Calculations with PBE in VASP are used to find the biaxial strain in the (0001) plane at which the minimum direct gap of Cs6Cl4O (R-3c) comes to 2.10 eV, to within 0.01 eV. Calculations are available only at -2, -1, 0, +1 and +2 %.

At +1 %, the starting point, the calculation gives 1.99 eV. The value lies below the target, but with only one point the direction in which to proceed is undetermined. A run at +2 % gives 1.96 eV. A straight line through the last two runs reaches the target at about -2.7 %. The nearest available setting lies at -2 %, where the result is 2.10 eV. This lies within the tolerance, and no further runs are required.